At which biaxial strain in the (001) plane does the volume per atom of Al3GaAs2P2 (Pm) come to 22.14 Å³, within 0.05 Å³? This was determined from PET-OMat-S calculations in UPET 0.3.1. The available settings are limited to -1, 0, +1 and +2 %.

A first calculation was made at -1 %, giving 21.86 Å³.
The value so far is too low. Since stretching a crystal usually gives it more volume, the next run uses +1 %, which gives 22.49 Å³.
From a straight line through the two most recent results, the target should be met near -0.1 %. The run was made at 0 %, the nearest possible setting, giving 22.17 Å³.
The target of 22.14 Å³ is thus met within tolerance, and the search stops here.